Y2CuAuSb4 (P-4m2): setting the volume per atom with the biaxial strain in the (001) plane

We want to find the biaxial strain in the (001) plane at which Y2CuAuSb4 (P-4m2) has a volume per atom of 23.714 Å³, give or take 0.020 Å³. To find it, we run PET-MAD-S 1.6 calculations in UPET. The available settings are limited to 0, +1, +2 and +3 %.

The first run, at 0 %, gives 23.596 Å³. Our current value is too low, and stretching a crystal usually gives it more volume. The search therefore moves to +1 %, which gives 23.709 Å³. This run hits the target. At +1 % the value is 23.709 Å³, and we needed two runs to get there.